Thickness of a film with (11-20) faces as a control on the mean nearest-neighbour distance of SrAlGe (P-6m2)

We sought the thickness of a film with (11-20) faces at which the mean nearest-neighbour distance of SrAlGe (P-6m2) reached 2.8023 Å to within 0.0030 Å, using PBE calculations in CP2K. The search was limited to the settings for which runs were possible, namely 4.3, 6.5, 8.7 and 10.8 Å.

A first run at 10.8 Å gave 2.8136 Å. With the first run at one end of the range and its value too high, the remaining settings all lay on one side. We ran 8.7 Å next and obtained 2.8021 Å. That result lay close enough to the target of 2.8023 Å, so no further runs were made.